The aim of this search is to find the biaxial strain in the (0001) plane at which the mean nearest-neighbour distance of Zr3N (R-3c) reaches 2.2356 Å, within 0.0008 Å. The question is answered with PET-OMAD-S calculations in UPET. For this question, the available settings are -2.25, -1.5, -0.75 and 0 %. Runs at any setting in between cannot be made.

The search begins at 0 %, where the result is 2.2462 Å. Stretching a crystal usually moves its atoms apart, as is known from physics. With the current value too high, this fixes the side on which the next setting lies, and −0.75 % was therefore run. Its result was 2.2408 Å. By a linear estimate from the two most recent runs, the target lies at about −1.47 %. The calculation at the nearest available setting, −1.5 %, gives 2.2357 Å. This result lies close enough to the target, so no further runs are needed.